# Screening films with (11-20) faces for a target ionisation energy

The task is to find which of 8 films with (11-20) faces has an ionisation energy of 5.813 eV, within 0.050 eV. The ionisation energy is calculated for one candidate at a time with r2SCAN in the unnamed code.

For each candidate, the band gap from earlier calculations is given in the following table.

```
candidate        crystal structure                   film  band gap (eV)
MgSiO3(11-20)                  R-3                  7.1 Å           4.21
AlGa4P5(11-20)                 R3m                  5.8 Å           0.73
Mg2SeS(11-20)                    –  8 Å, S at the surface           3.74
MgZnO2(11-20)                 P3m1                  4.9 Å           2.74
InCdSbS(11-20)                 R3m                  4.4 Å           2.26
CsCd4P3(11-20)                R-3m                  6.5 Å           0.54
ZnInAsTe(11-20)                R3m                  8.6 Å           1.42
MgZnSe2(11-20)                 R3m                  8.3 Å           2.85
```

Earlier results show that for films with (11-20) faces the ionisation energy is mostly higher when the band gap is larger. The choice of candidates follows this trend. Mg2SeS(11-20) is calculated first. Its ionisation energy is 6.606 eV. Since the value exceeds the target, the search moves to a smaller band gap and takes MgZnO2(11-20) (2.74 eV). Its result is 5.830 eV. This meets the target within the tolerance, and the crystal sought is thus identified.